**Adjusting the biaxial strain in the (0001) plane until Si3N4 (P6_3/m) has the required band gap**

The question is which biaxial strain in the (0001) plane gives Si3N4 (P6_3/m) a band gap of 5.724 eV, to within 0.030 eV. I answered it with HSE06@PBE calculations in GPAW 26.7.0. All structures had been relaxed with PBEsol before these runs. Runs are only available at -2.4, -1.6, -0.8 and 0 %.

First run at 0 %, result 5.787 eV.

The value from the first run, at the edge of the available settings, is too high. That leaves one direction only, and -0.8 % gives 5.638 eV.

The target of 5.724 eV lies between the results for -0.8 % and 0 %, which are adjacent settings, yet neither is within the tolerance. 0 % comes closest at 5.787 eV. Linear interpolation puts the crossing near -0.34 %.